## Finding the biaxial strain in its plane that gives Tl4O3 (single layer) the wanted ionisation energy

Here's the question: at which biaxial strain in its plane does the ionisation energy of Tl4O3 (single layer) reach 4.50 eV, to within 0.02 eV? We answer it with PBEsol calculations in GPAW. Before guessing, remember that the setting can only be -2, -1, 0, +1 and +2 %, because those are the runs we are able to do.

At +2 %, the first calculation comes out at 4.73 eV. Look at where we started: an end of the range, and the value was already too high. Only one direction is left, so we go to 0 %, which gives 4.58 eV.

A linear estimate from the last two runs points to about -1.1 %. Taking the nearest available setting, -1 %, we get 4.49 eV. That is within the tolerance, so we stop.